**Search over share of O replaced by N for a specified maximum gap near the Fermi level of ZrO2 (P4_2/nmc)**

This memo sets out a search for the share of O replaced by N giving ZrO2 (P4_2/nmc) a maximum gap near the Fermi level of 0.94 eV within 0.20 eV, using PBE calculations in VASP. Calculations can only be run at the following settings: 0, 6.25, 12.5 and 25 %.

We began at 6.25 %, which gives 2.65 eV. The result exceeds the target, but one run cannot show the trend. A second run at 0 % gives 4.02 eV. The last two runs, joined by a straight line, point to about 14.1 %. The run at 12.5 %, the nearest available, gives 1.45 eV. The step helped but did not go far enough. The next run, at 25 %, gives 1.01 eV. That is close enough to the target, and the search stops at this point.

The table below lists each run in turn, from first to last.

| share replaced (%) | max. gap near the Fermi level (eV) |
|---|---|
| 6.25 | 2.65 |
| 0 | 4.02 |
| 12.5 | 1.45 |
| 25 | 1.01 |